**Matching a target formation energy within crystals that contain tantalum**

Target: a formation energy of -0.179 eV/atom, within 0.040 eV/atom. Candidates: 13 crystals that contain tantalum. I calculate them one by one with r2SCAN, in GPAW.

Known mean nearest-neighbour distances of the candidates, from earlier calculations:

\begin{tabular}{lrr}
\hline
candidate & structure & mean nearest-neighbour distance (Å) \\
\hline
TaNbTeC & Imm2 & 2.44 \\
HfTa2MoC4 & Pmm2 & 2.22 \\
Ti2TaPd3Si2Ge & Pm & 2.52 \\
TaNbSe8 & P422 & 2.56 \\
Ta2VC3 & P-3m1 & 2.18 \\
TaW14Mo & I-42m & 2.59 \\
TiTa2C3 & P-3m1 & 2.21 \\
TiTaAl3Co3 & R-3m & 2.64 \\
HfTaSi4 & C2/m & 2.53 \\
Ta2Se5 & Cmmm & 2.50 \\
TaNbN2 & Pmmn & 2.19 \\
Ta3Nb & Cmmm & 2.86 \\
Ta2NbN3 & P3m1 & 1.97 \\
\hline
\end{tabular}

I rely on a trend seen in earlier results for crystals that contain tantalum: a larger mean nearest-neighbour distance usually means a higher formation energy.

First candidate: Ta2VC3. Result: -0.649 eV/atom.

Below target. The next choice is Ta2Se5, with a larger mean nearest-neighbour distance of 2.50 Å, giving -0.489 eV/atom.

That is below the target. Next is TiTaAl3Co3, with a larger mean nearest-neighbour distance of 2.64 Å. Result: -0.201 eV/atom.

So this is the one, and I stop here.